### Screening films that contain lithium for a target band gap

The aim is to find which of 11 films that contain lithium has a band gap of 1.9 eV, within 0.2 eV. The band gap is calculated for one candidate at a time with r2SCAN in VASP 6.6.1. Earlier calculations give the mean nearest-neighbour distance for every candidate, as shown in the following table.

| candidate | crystal structure | film | mean nearest-neighbour distance (Å) |
|---|---|---|---|
| LiC(100) | Immm | 9.1 Å | 1.712 |
| Li2SiO3(110) | Cmc2_1 | 14.0 Å | 1.703 |
| Li2S(110) | antifluorite | 6.0 Å | 2.397 |
| LiSc2Pt(110) | Heusler | 9.2 Å | 2.754 |
| LiSc(0001) | – | 10 Å, Sc at the surface | 3.053 |
| Li2TiO3(010) | C2/c | 4.3 Å | 1.901 |
| LiRh2As(110) | Heusler | 8.3 Å | 2.496 |
| CaLi2SiO4(100) | I-42m | 7.6 Å | 1.785 |
| LiMgAs(110) | half-Heusler | 8.8 Å | 2.603 |
| Li2Se(111) | antifluorite | 6.9 Å | 2.552 |
| LiInO2(110) | I4_1/amd | 7.7 Å | 2.037 |

The candidates are films that contain lithium. For such films that contain lithium, earlier results link a larger mean nearest-neighbour distance with a smaller band gap in most cases. The choice relies on this link.

The search starts with Li2TiO3(010), which gives 2.6 eV.

To bring the value down, LiInO2(110) is calculated next, with a larger mean nearest-neighbour distance of 2.037 Å. It yields 1.8 eV.

The result matches the target of 1.9 eV within the tolerance, so this crystal is the one sought.